A maximum zone-centre phonon frequency without LO shift of 645 cm⁻¹, to within 20 cm⁻¹, is sought among 13 crystals that contain gallium. Each candidate in turn is calculated with PET-OMat-S in UPET. The table below gives the mean nearest-neighbour distance of each candidate, taken from earlier calculations.

\begin{tabular}{lr}
\hline
candidate & mean nearest-neighbour distance (Å) \\
\hline
Mn2Al2GaPb (P4mm) & 2.61 \\
Sc3Al2GaN6 (P3m1) & 1.98 \\
Ti2GaFe3 (P6\_3/mmc) & 2.51 \\
Ga2Fe9Ge (I4/mmm) & 2.48 \\
Sc3GaInN5 (Cm) & 2.21 \\
GaRu3 (Fm-3m) & 2.64 \\
AlGa5SbN5 (P3m1) & 2.02 \\
AlGaInP3 (P6\_3mc) & 2.41 \\
Y2Sc5GaN8 (P4/mmm) & 2.24 \\
CrGaFeCo (F-43m) & 2.52 \\
GaInSbN (Pmm2) & 2.24 \\
GaW4S8 (F-43m) & 2.35 \\
TiGa2 (P6/mmm) & 2.65 \\
\hline
\end{tabular}

Among crystals that contain gallium, a larger mean nearest-neighbour distance has mostly gone with a lower maximum zone-centre phonon frequency without LO shift in earlier results, and the choice of candidates is guided by this.

The search starts with CrGaFeCo, which gives 261 cm⁻¹. Since the result falls short of the target, AlGa5SbN5 is chosen next for its smaller mean nearest-neighbour distance of 2.02 Å. Its value is 736 cm⁻¹. The value is too high. A crystal with a larger mean nearest-neighbour distance is taken next, Sc3GaInN5 (2.21 Å), and gives 590 cm⁻¹. The search was closed after three runs without a match. On the results so far and the rule guiding the search, the crystal sought should have a mean nearest-neighbour distance between 2.02 Å and 2.21 Å, yet none of the untried candidates falls within that interval. The closest value found was that of Sc3GaInN5, at 590 cm⁻¹.